### Finding the strain along [010] under uniaxial stress that sets the mean nearest-neighbour distance of Zn3Cd (Pmm2)

We look for the strain along [010] under uniaxial stress that brings the mean nearest-neighbour distance of Zn3Cd (Pmm2) to 2.758 Å. A deviation of 0.001 Å is allowed. The method is MACE-MPA-0, in MACE 0.3.16. The choice of setting is limited to -1.6, -0.8, 0, +0.8 and +1.6 %.

Start at 0 %. The result is 2.766 Å. So far the value is too high. Since stretching a crystal usually moves its atoms apart, we move to -0.8 %. The result is 2.758 Å. The value lies within the tolerance, so we stop.